Tuning the strain normal to the plane of WMoO6 (P4/nmm) by biaxial strain in the (001) plane

Task: find the biaxial strain in the (001) plane at which the strain normal to the plane of WMoO6 (P4/nmm) reaches −0.5 %, within 0.1 %. Calculations with SevenNet-l3i5 in SevenNet answer this. Only the following settings are available for runs: -1, -0.5, +0.5 and +1 %.

At +1 %, the result is −1.0 %. The value is too low. Since a crystal that is stretched in a plane usually gets thinner across it, the next run uses +0.5 %, which gives −0.5 %. That meets the target within the tolerance. The search stops here after two runs.